**A search for a set band gap across crystals of three elements**

Among 15 crystals of three elements, we look for one whose band gap equals 3.7 eV within 0.2 eV. GPAW calculates the band gap at the LDA level for one candidate at a time. The crystal structures come from an earlier relaxation with PBEsol. The mean atomic mass is known beforehand for each candidate:

```
candidate,mean atomic mass (u)
MnCo2Pb (Heusler),95.00
RbScO2 (R-3m),40.61
InTl2Br3 (Cmmm),127.22
CoNiC4 (R-3m),27.61
GaAl3N4 (P6_3mc),25.84
HfTiO4 (I4_1md),48.39
BaSO3 (Pnma),43.48
TiNiSn (half-Heusler),75.09
CuAg2Sn (Heusler),99.50
Ni6Si2C (P-62m),46.70
NaClO4 (P4_2/nmc),20.41
Al3GaO6 (R-3),24.67
Pb5As3H (P6_3/mcm),140.20
MgIr2O4 (spinel),67.53
Na4HgP2 (R-3m),50.64
```

For crystals of three elements, earlier results link a higher mean atomic mass to a smaller band gap in most cases, and the search follows this trend. The first candidate is MnCo2Pb, with a band gap of 0.0 eV. That is too low, so the next candidate has a lower mean atomic mass: NaClO4, at 20.41 u. It gives 4.9 eV. Fitting a straight line to the last two points gives a mean atomic mass of roughly 38.68 u. Of the remaining crystals, RbScO2 comes closest at 40.61 u. It yields 3.2 eV. The linear estimate from the last two results points to a mean atomic mass near 34.67 u. We take CoNiC4 (27.61 u), the nearest of those left, and get 0.0 eV. The result for CoNiC4 moves away from the target, against the rule of thumb, so mean atomic mass is not the only factor. The search continues. To raise the value, we pick a crystal with a lower mean atomic mass, Al3GaO6 at 24.67 u. It gives 4.8 eV. To bring the value down, we pick a crystal with a higher mean atomic mass, GaAl3N4 at 25.84 u. It gives 3.6 eV. This crystal fits the target of 3.7 eV, and the search stops here.